**Biaxial strain in the (0001) plane as a control on the strain normal to the plane of C (R-3m)**

Calculations with GFN1-xTB in tblite serve to locate the biaxial strain in the (0001) plane at which C (R-3m) reaches a strain normal to the plane of 0.115 %, within 0.020 %. Only the settings -2, -1, +1 and +2 % were available for the runs.

The first run, at +1 %, gives −0.095 %.

It is known that a crystal that is stretched in a plane usually gets thinner across it. With the current value too low, this points to −2 %, and the result there is 0.303 %.

A straight line through the last two runs reaches the target at about −0.6 %. The nearest available setting is −1 %, which gives 0.119 %.

With this value inside the tolerance, the search stops after three runs.

Below, the runs are collected in the order in which they were performed.

```
strain (%)  normal strain (%)
1                      −0.095
−2                      0.303
−1                      0.119
```